Among 12 crystals that contain boron, we seek a crystal whose transverse speed of sound equals 3.81 km/s to within 0.07 km/s. Candidates are calculated one after the other with PET-OMAD-S, using UPET. From earlier calculations, the mean nearest-neighbour distance of the candidates is as follows.

```
candidate         mean nearest-neighbour distance (Å)
Ti2TaB6 (R-3m)                                 1.9558
RuB2 (Fddd)                                    2.0108
V3B3N8 (P-6)                                   1.6297
Al3Ga2BP6 (P3m1)                               2.2585
Sc3AlBN5 (Cm)                                  1.8689
TaNbB2 (Amm2)                                  2.1368
GaB3N4 (P-43m)                                 1.6468
V3B2C (Amm2)                                   1.8718
Y2MgB6 (R-3m)                                  2.0913
GaB4As5 (Cm)                                   2.1050
In2B3N5 (Imm2)                                 1.6907
In7BAs8 (Pmm2)                                 2.4932
```

The selection relies on a trend found earlier for crystals that contain boron: a larger mean nearest-neighbour distance mostly accompanies a lower transverse speed of sound.

The first candidate is Y2MgB6, whose transverse speed of sound comes out as 5.44 km/s. Being above the target, the result points to a crystal with a larger mean nearest-neighbour distance. For In7BAs8, with 2.4932 Å, the calculation gives 2.11 km/s. A straight line through the two latest results reaches the target at a mean nearest-neighbour distance near 2.2880 Å. With 2.2585 Å, Al3Ga2BP6 is the nearest remaining candidate and gives 3.80 km/s. The crystal sought has thereby been found, after three runs in total.